How the density of NiRuWMo (Pmm2) depends on strain along [010] under uniaxial stress: status of the search

My target is a density of 12.903 g/cm³ for NiRuWMo (Pmm2), with a tolerance of 0.007 g/cm³. I vary the strain along [010] under uniaxial stress and calculate each setting with PET-OMat-S in UPET 0.3.1. For this question I am limited to the settings -1.6, -0.8, 0, +0.8 and +1.6 %, and I cannot place runs between them.

At -0.8 % I get 12.930 g/cm³. The value so far was too high. Since stretching a crystal usually lowers its density, I moved to +0.8 %, on the side this points to, and obtained 12.859 g/cm³. Fitting a line to the last two runs puts the target at about -0.19 %, so I went to 0 % as the nearest setting. It gives 12.899 g/cm³. Since this is within the tolerance, no further runs were needed.